This section searches for the pressure that brings the lattice parameter b of BaTiO3 (Amm2) to 5.62 Å, within 0.01 Å. All runs use SevenNet-l3i5+D3(BJ) in SevenNet. Our runs are limited to the settings 0, 3, 6 and 9 GPa.

We begin with a run at 0 GPa, which gives 5.73 Å.

The current value is too high, and pressure usually shortens the lattice parameters. The next setting is therefore 6 GPa. It returns 5.62 Å. This meets the target of 5.62 Å within the tolerance, and the search finishes after two runs.